We sought the crystal among 10 crystals with the cubic perovskite structure whose elastic constant C12 is 20.5 GPa, within 3.0 GPa. The elastic constant C12 was calculated for one candidate at a time with PET-MAD-S 1.6 in UPET 0.3.1.

The following table reports, for each candidate, the volume per atom obtained in earlier calculations.

```
candidate  volume per atom (Å³)
HfPbO3                   14.082
KTaO3                    12.741
NaMoS3                   21.330
KTaS3                    22.683
CsHgF3                   19.294
CsScCl3                  27.019
CsScBr3                  32.066
SrHfO3                   13.941
KTaSe3                   26.229
SrNbO3                   13.177
```

In earlier results for crystals with the cubic perovskite structure, crystals whose volume per atom is larger mostly have a lower elastic constant C12. We rely on this trend when selecting candidates.

1. The first candidate was SrHfO3, with an elastic constant C12 of 69.2 GPa.
2. To lower the result, the next candidate needed a larger volume per atom. KTaSe3, with 26.229 Å³, gave 34.7 GPa.
3. A linear estimate from the last two results places the target near a volume per atom of 31.287 Å³. The closest remaining candidate is CsScBr3 (32.066 Å³), which gave 14.9 GPa.
4. To raise the result, the next candidate needed a smaller volume per atom. CsScCl3, with 27.019 Å³, gave 17.3 GPa.

After four runs, no candidate met the search criterion. The values obtained, together with the selection rule, place the volume per atom of the sought crystal between 26.229 Å³ and 27.019 Å³. No remaining untested crystal has a volume per atom in that range. The nearest value, 17.3 GPa, was obtained for CsScCl3.